Which of the films that contain magnesium has the wanted ionisation energy

This entry searches 8 films that contain magnesium for one with an ionisation energy of 5.54 eV, within 0.04 eV. Each candidate is calculated in turn with TPSS in VASP. Each crystal structure had first been relaxed with PBE, and these calculations build on that.

From earlier calculations, the candidates have the following values of band gap.

```json
[
  {"candidate": "Mg5TeSe3S(100)", "crystal structure": "Imm2", "film": "8.6 Å", "band gap (eV)": 2.249},
  {"candidate": "MgTi2O5(001)", "crystal structure": "Cmcm", "film": "10.1 Å", "band gap (eV)": 2.316},
  {"candidate": "Mg2PCl(11-20)", "crystal structure": "P3m1", "film": "9.9 Å", "band gap (eV)": 1.746},
  {"candidate": "MgSiO3(0001)", "crystal structure": "R-3", "film": "13.7 Å", "band gap (eV)": 4.249},
  {"candidate": "MgZnO2(11-20)", "crystal structure": "P3m1", "film": "9.9 Å", "band gap (eV)": 2.151},
  {"candidate": "MgF2(001)", "crystal structure": "rutile", "film": "10.8 Å", "band gap (eV)": 6.344},
  {"candidate": "MgO(10-10)", "crystal structure": "wurtzite", "film": "5.7 Å", "band gap (eV)": 3.118},
  {"candidate": "MgSiN2(110)", "crystal structure": "I-42d", "film": "4.9 Å", "band gap (eV)": 2.094}
]
```

Earlier results for films that contain magnesium show that those with a larger band gap mostly have a higher ionisation energy, which helps guide the choice. Starting with MgTi2O5(001), the calculation gives 6.12 eV. Too high. Moving to a smaller band gap, the next choice is Mg2PCl(11-20) (1.746 eV), which yields 5.06 eV. From a straight line through the last two points, the target corresponds to a band gap of roughly 2.004 eV. Among the remaining crystals, MgSiN2(110) with 2.094 eV comes closest. It gives 4.99 eV. This does not follow the rule of thumb: MgSiN2(110) moves away from the target. Other factors besides the band gap play a part, so more candidates are tried. Since the result is below the target, a crystal with a larger band gap comes next. Mg5TeSe3S(100), at 2.249 eV, gives 5.51 eV. The answer is Mg5TeSe3S(100), at 5.51 eV. It took four runs to get there.